**Searching crystals that contain indium for a given band gap**

We seek, among 15 crystals that contain indium, a crystal whose band gap is 1.4 eV, to within 0.1 eV. Candidates are calculated one after another with PBE in CP2K 2026.2. Previous calculations supply the volume per atom for all candidates. They are listed below.

```
candidate,structure,volume per atom (Å³)
Sc3In2N5,Immm,12.2
LaIn2Sn,P4/mmm,28.0
GaInO3,R3,12.5
Al2InSb2As,Cm,29.8
AlInAsP,P3m1,25.0
ScGa2InN4,R3m,11.1
AlIn2SbAs2,Cm,29.7
In2CS,R3m,21.7
YSc5InN7,Cm,12.2
In12BiSb2As3P6,P1,30.1
Sc3In2N5,I4/mmm,12.2
TaInGe2O6,P4/mmm,13.6
AlInPt5,P4/mmm,16.8
Al2InN3,P-3m1,10.0
In3Sb2As,Imm2,34.4
```

Among crystals that contain indium, a larger volume per atom has in earlier results mostly gone together with a smaller band gap. The search draws on this tendency.

Starting with In3Sb2As, we obtain 0.0 eV.

The next candidate, AlInPt5, has a smaller volume per atom of 16.8 Å³, since the last result was too low. It gives 0.0 eV.

The result falls short of the target. We therefore turn to Al2InN3, whose volume per atom of 10.0 Å³ is smaller. Its value is 2.2 eV.

The last two results define a straight line. It reaches the target at a volume per atom of roughly 12.5 Å³, so GaInO3, at 12.5 Å³, is next. Its value is 1.4 eV.

This lies within the tolerance. This crystal is the one that was sought.